## Finding the pressure that gives CaSn2PbO6 (Amm2) a chosen lattice parameter a

We want to find the pressure at which CaSn2PbO6 (Amm2) has a lattice parameter a of 4.107 Å, give or take 0.002 Å. To do so, we run calculations with PBE in VASP. It helps to keep in mind that the calculations cover just 0, 2, 4 and 8 GPa, and nothing beyond these settings.

A first calculation at 0 GPa yields 4.150 Å.
With the current result too high, physics offers a clear hint: pressure usually shortens the lattice parameters. Following that hint, the search moves to 4 GPa, which gives 4.127 Å.
If the result changed in a straight line, the target would lie at about 7.5 GPa. The run at 8 GPa, the nearest available setting, gives 4.107 Å.
This result is within the tolerance, which brings the search to an end.